# Finding a crystal with a given effective electron mass among crystals that contain gallium

The task is to find which of 13 crystals that contain gallium has an effective electron mass of 0.352 mₑ, within 0.020 mₑ. For this, the effective electron mass of one candidate after another is calculated with PBE, using Quantum ESPRESSO.

Before the search is started, the known values of band gap for the candidates are listed, taken from earlier calculations.

| candidate | structure | band gap (eV) |
|---|---|---|
| Al4Ga2As4PN | C222 | 0.309 |
| Al2GaIn4P7 | R3m | 0.729 |
| Sc3GaO6 | R3 | 4.252 |
| Ba3GaPO7 | P6_3mc | 3.320 |
| Zn3AlGa2Tl3O12 | Cm | 0.528 |
| Sc2AlGaN4 | Cm | 1.050 |
| Lu4AlGa3O12 | R3 | 3.283 |
| Al2GaAsP2 | Cm | 1.573 |
| Zn3AlGa2In3O12 | Cm | 1.342 |
| YGaN2 | P-4m2 | 0.413 |
| Al4GaAs5 | R3m | 1.117 |
| YGa4N5 | Immm | 0.400 |
| Ga5As2P3 | R3m | 0.790 |

From earlier results it is known that, for crystals that contain gallium, the effective electron mass is mostly larger when the band gap is larger. This rule, which is limited to crystals that contain gallium, is followed here.

1. A value of 0.206 mₑ is obtained for Zn3AlGa2In3O12, the first candidate.
2. The value is too low. The next candidate is therefore Lu4AlGa3O12, whose band gap of 3.283 eV is larger, and 0.352 mₑ is found for it.

Since the result is close enough to the target, 0.352 mₑ, this crystal is taken as the answer.